We search 11 crystals that contain phosphorus for a minimum direct gap of 0.778 eV, with a tolerance of 0.070 eV. Candidates are calculated one by one using PW91 in GPAW 26.7.0. The crystal structures were relaxed with PBE before these calculations. The mean atomic mass needs no new calculation. Its values for all candidates are:

```
candidate    structure  mean atomic mass (u)
Al3As2PO12          C2                 25.21
Al6Ga2P7N           Cm                 33.26
PIF4            P4/nmm                 38.98
BaCu2PI           I4mm                 84.46
Al2GaB3P3N3       P31m                 24.25
Li3PTe4          I-42m                 70.27
GaInAsP         Pmc2_1                 72.61
GaInAsP         Pmn2_1                 72.61
Ga2InP3           P3m1                 57.86
AlGa2InP4           Cm                 50.64
Al2Ga4Sb3P3      P-4m2                 65.92
```

The search is guided by earlier results for crystals that contain phosphorus: where the mean atomic mass is higher, the minimum direct gap is mostly smaller.

For BaCu2PI, the first candidate, the calculation gives 0.660 eV.

This is too low, so the next candidate has a lower mean atomic mass: GaInAsP (Pmc2_1), with 72.61 u. It gives 0.293 eV.

The result for GaInAsP (Pmc2_1) moved away from the target, against the rule of thumb. The mean atomic mass is therefore not all that counts, and the search goes on. We need a higher value and therefore a lower mean atomic mass. The next candidate, Al2Ga4Sb3P3 (65.92 u), yields 0.273 eV.

The rule of thumb fails for Al2Ga4Sb3P3, whose result moved away from the target. Since the mean atomic mass is not the only factor, we keep searching. Since the value is below the target, the next choice is Ga2InP3, whose mean atomic mass is lower at 57.86 u. The result is 0.770 eV.

The result matches the target of 0.778 eV, so this is the crystal sought. The search ends after four runs.